Let's find the biaxial strain in the (11-20) plane at which the minimum direct gap of NaO (P-62m) hits 5.16 eV, within 0.01 eV. We use GPAW 26.7.0 with PBE0@PBE for each run. Before any of this, the structures had already been relaxed with PBE. The settings we can run are -2.4, -1.6, -0.8 and 0 %, and those are the only ones available to us.

First we try 0 %. The result is 5.00 eV. Since the first run sat at one end of the range and its value was already too low, there is only one direction left to go. So we move to -1.6 %, which gives 5.10 eV.

A straight line through the last two runs reaches the target at about -2.56 %. The nearest setting we can use is -2.4 %, and it gives 5.16 eV. This result is close enough to the target of 5.16 eV, which ends the search.

To keep track, this is the full list of runs, in the order they were done.

| strain (%) | minimum direct gap (eV) |
|---|---|
| 0 | 5.00 |
| -1.6 | 5.10 |
| -2.4 | 5.16 |